Among 11 crystals that contain carbon, I searched for one whose transverse speed of sound is 2.158 km/s to within 0.100 km/s. Each candidate was calculated separately with PBEsol in the unnamed code. Earlier calculations provide the mean nearest-neighbour distance for all candidates. I list them here.

```
candidate  structure  mean nearest-neighbour distance (Å)
ScTl3C3     P6_3/mmc                                 2.33
Hf3CN2         P-3m1                                 2.25
Nb2VCN2         Amm2                                 2.15
SnC7           P-43m                                 1.70
TiNb2CN2        Amm2                                 2.19
MoSiC2           R3m                                 1.92
ScIn3C3     P6_3/mmc                                 2.26
Nb2WCN2         Amm2                                 2.19
TiMo3CN3        P3m1                                 2.14
ScGa3C3     P6_3/mmc                                 2.08
MoSi3C4         P3m1                                 1.90
```

Earlier results for crystals that contain carbon link the two properties: a larger mean nearest-neighbour distance mostly means a lower transverse speed of sound. I pick the candidate accordingly. Starting candidate: TiMo3CN3, result 5.483 km/s. The result is above the target. Next came ScTl3C3, with a larger mean nearest-neighbour distance of 2.33 Å, which gave 2.093 km/s. This crystal is the one I was looking for.